Matching a target elastic constant C33 within a set of crystals of space group P-3m1

In this example we have 14 crystals of space group P-3m1 and want to find one whose elastic constant C33 is 66.73 GPa, within 10.00 GPa. The elastic constant C33 is calculated for one candidate at a time, using PET-OMAD-S in UPET.

For each candidate we also know the mean nearest-neighbour distance from previous calculations. These values are collected in the following table.

```
candidate  mean nearest-neighbour distance (Å)
SrZn2N2                                 2.2153
SnPb2Te2S                               3.0549
SrZn2As2                                2.6398
Ru3Si2                                  2.4120
K2PtC2                                  2.0931
Lu2ScIn9                                3.1599
CaMg2N2                                 2.2107
Ag2W3O9                                 2.0411
SrZn2P2                                 2.5502
Zr2RuN3                                 2.1976
Ta2VC3                                  2.1530
Mg3As2                                  2.6629
SrZn2Sb2                                2.8048
Ta3SiGe2                                2.5592
```

Earlier results for crystals of space group P-3m1 show that those with a larger mean nearest-neighbour distance mostly have a lower elastic constant C33, and we can use this to guide our choice.

We begin with Ta3SiGe2, whose elastic constant C33 comes out as 181.82 GPa.

To bring the value down toward the target, we pick a crystal with a larger mean nearest-neighbour distance, namely SnPb2Te2S with 3.0549 Å. It yields 60.15 GPa.

This crystal therefore meets the target of 66.73 GPa within the tolerance, and the search stops after two runs.